I want the band gap of LaAlO3 (R-3c) to come to 3.818 eV, within 0.005 eV, and I search for the pressure that achieves this with PBE+D3 calculations in SIESTA. Runs are available at 0, 3, 6 and 12 GPa and at no other setting.

I begin with 0 GPa, which yields 3.841 eV. Because the first setting was already the last one available in its direction, a value that is too high leaves me with one side to search. I pick 6 GPa and obtain 3.792 eV.

By a straight line through the two most recent points, the target lies at about 2.8 GPa. At 3 GPa, the closest setting I can use, I get 3.820 eV. That is within the tolerance, which ends the search.